Using PET-MAD-S 1.6 in UPET, we search for the strain along [0001] under uniaxial stress at which the volume per atom of TaAgO3 (R-3c) equals 12.068 Å³ within 0.006 Å³. The settings you can choose from are -1.5, -0.75, 0, +0.75 and +1.5 %, and nothing in between can be run.

At 0 %, the first calculation gives 12.037 Å³. We move to +0.75 %, since the value so far is too low and stretching a crystal usually gives it more volume. This run gives 12.064 Å³. That is close enough to the target of 12.068 Å³, and we stop after two runs.